Goal: the thickness of a film with (100) faces at which the mean nearest-neighbour distance of WMoSi2Ge2 (C2/m) reaches 2.615 Å, within 0.004 Å. Calculations with PBE in GPAW answer this. The available settings are limited to 4, 8.1, 12.1 and 16.2 Å.

At 16.2 Å, the first run gives 2.626 Å. Since the first run, at an extreme setting, came out too high, settings on only one side are left. Next: 12.1 Å, giving 2.617 Å. This is close enough to the target, and the search ends after two runs.